# Screening of crystals that contain silicon by effective hole mass

Which of 12 crystals that contain silicon has an effective hole mass of 2.41 mₑ, within 0.07 mₑ? The effective hole mass is calculated for one candidate at a time, with r2SCAN in VASP 6.6.1.

For each candidate, the band gap is already known from earlier calculations. The values are:

\begin{tabular}{lrr}
\hline
candidate & structure & band gap (eV) \\
\hline
Si4GeSn & Imm2 & 0.4 \\
La6Ag2SiGeS14 & P3 & 2.3 \\
Mn2Cu4SiGeS8 & Pm & 0.9 \\
Cd2SiH2O5 & Imm2 & 2.7 \\
Si3GeO8 & C2 & 5.6 \\
Sr2SiGeO6 & P4/mmm & 1.9 \\
TiSi3O8 & P2/m & 1.6 \\
Ti3SiO8 & C2/m & 1.9 \\
Si5GeN8 & Cc & 4.8 \\
Zr2SiGeO8 & I-4m2 & 5.2 \\
Cs2SiCl3F3 & Fmm2 & 5.3 \\
Hf2TiSiO8 & Pm & 2.4 \\
\hline
\end{tabular}

Known trend for crystals that contain silicon: band gap and effective hole mass mostly rise together. The choice of candidates follows this. Starting candidate: TiSi3O8, with 1.55 mₑ. The value is too low, so the search moves to a larger band gap. Cd2SiH2O5 has 2.7 eV, and its result is 2.40 mₑ. This is the crystal the search was for. The search ends.